For SiGeO4 (P-3m1), the pressure is varied until the mean nearest-neighbour distance comes to 1.650 Å within 0.001 Å. Runs use MACE 0.3.16 with MACE-MPA-0+D3(BJ). The available settings are 0, 2, 4 and 6 GPa. Runs at other settings are not possible.

At 0 GPa, the first calculation gives 1.658 Å. With the value too high, the search moves toward 4 GPa because pressure usually brings the atoms closer together. That run gives 1.642 Å.

The linear estimate from the last two runs is about 2.0 GPa. The next run uses the nearest available setting, 2 GPa, and gives 1.650 Å. This is within the tolerance, so the search ends.